Searching crystals that contain tellurium for a target longitudinal speed of sound

One at a time, 13 crystals that contain tellurium are calculated with MACE-MPA-0 in MACE until one reaches a longitudinal speed of sound of 2.503 km/s, within 0.060 km/s. The volume per atom of every candidate is known from earlier calculations:

| candidate | structure | volume per atom (Å³) |
|---|---|---|
| KGdTe2 | R-3m | 37.02 |
| CdTe | wurtzite | 36.86 |
| PtSn3Te8 | P-3m1 | 29.82 |
| Ge3SnTe2Se2 | C2/m | 25.97 |
| MgZnAl4Te8 | F-43m | 28.75 |
| CsRbCa2Y2Te6 | C2/m | 40.71 |
| PdPt3Te5Se3 | R3 | 23.09 |
| Ba2MgTeO6 | Fm-3m | 14.04 |
| Ge4TeS3 | R3m | 25.47 |
| Fe5CoTe6 | P-3m1 | 18.32 |
| PdPt3Te8 | R-3 | 25.16 |
| Mg2Zn2TeSe3 | R3m | 27.15 |
| DyTlTeSe | R3m | 32.54 |

For crystals that contain tellurium, earlier results show volume per atom and longitudinal speed of sound mostly moving in opposite directions. A larger volume per atom therefore points to a lower longitudinal speed of sound.

For PdPt3Te8, the first candidate, the longitudinal speed of sound comes out as 3.313 km/s.

A larger volume per atom should lower the result, so DyTlTeSe (32.54 Å³) follows and gives 2.833 km/s.

A straight line through the last two results puts the target at a volume per atom of about 37.61 Å³. Of the remaining candidates, KGdTe2 comes nearest, at 37.02 Å³, and gives 3.065 km/s.

For KGdTe2, the result moved away from the target. The volume per atom is only a rough guide, and another candidate comes next. A larger volume per atom should lower the result, so CsRbCa2Y2Te6 (40.71 Å³) follows and gives 2.503 km/s.

With this result, the crystal sought is found after four runs.